**Tuning the elastic constant C44 of AlCo (CsCl type) by changing the pressure**

The task: find the pressure at which AlCo (CsCl type) has an elastic constant C44 of 164.5 GPa, give or take 1.0 GPa. Calculations with PBEsol, run in Quantum ESPRESSO, will answer it. You cannot pick any value you like here. Runs are possible at 0, 3, 6, 9 and 12 GPa, and at no other settings.

To begin, a run at 0 GPa yields 154.4 GPa. With the first run at the end of the range and its value too low, the settings on one side are all that is left. The run with 6 GPa gives 168.3 GPa. A straight line through the last two runs reaches the target at about 4.4 GPa. The nearest available setting is 3 GPa, which gives 161.4 GPa. The search ends without a match. The target of 164.5 GPa lies between the results for 3 GPa and 6 GPa, which are neighbouring settings, but neither result is within the tolerance. The closer one is 3 GPa, with 161.4 GPa. A straight line between the two results reaches the target at about 4.3 GPa.